# A search of crystals that contain magnesium for a given Debye temperature

The question to be answered is which of 15 crystals that contain magnesium has a Debye temperature of 139.51 K, within 20.00 K. The Debye temperature is calculated for one candidate at a time with PET-MAD-S 1.6 in UPET.

The table below lists the volume per atom of the candidates, taken from earlier calculations.

| candidate | volume per atom (Å³) |
|---|---|
| La2MgInAg4 (P4/mmm) | 23.47 |
| MgPbTeSe (Pmm2) | 31.01 |
| MgZn3HgSe5 (R3m) | 24.76 |
| Mg3SbAs (P2/m) | 23.67 |
| MgSiO3 (R-3) | 8.76 |
| Mg4CdHg5Te10 (C2) | 34.73 |
| Mg2SiGeN4 (Pc) | 11.18 |
| Mg10AlTl (C2) | 22.09 |
| Mg6Se5S (P3m1) | 25.74 |
| Mg4CdSe2S3 (R3m) | 24.66 |
| MgSnN2 (P3m1) | 14.09 |
| Mg10Al3Tl (Cm) | 21.56 |
| Mg2GeSnAs4 (I-4) | 26.28 |
| Mg3AlBS6 (Pmn2_1) | 19.53 |
| MgCd7Se2S6 (P3m1) | 25.82 |

For crystals that contain magnesium, earlier results indicate that the Debye temperature is mostly lower where the volume per atom is larger. This trend is used in choosing the next candidate.

The search is begun with MgSiO3, for which 947.12 K is obtained. Since the result exceeds the target, the next candidate should have a larger volume per atom. Mg4CdHg5Te10 is chosen (34.73 Å³), and 137.86 K is obtained. This crystal is therefore the one sought, and the search is ended.